This search looks for the biaxial strain in the (0001) plane that brings the density of BN (P6_3/mmc) to 2.370 g/cm³ within 0.010 g/cm³. All runs use rev-vdW-DF2 in Quantum ESPRESSO 7.5. Runs are possible at -4.5, -3, -1.5 and 0 % only, so the answer has to be one of these settings.

Starting at 0 %, the calculation gives 2.291 g/cm³.

With the value too low, the choice of the next setting follows from the fact that stretching a crystal usually lowers its density. It is -1.5 %, with a result of 2.367 g/cm³.

This is within the tolerance, and the search ends after two runs.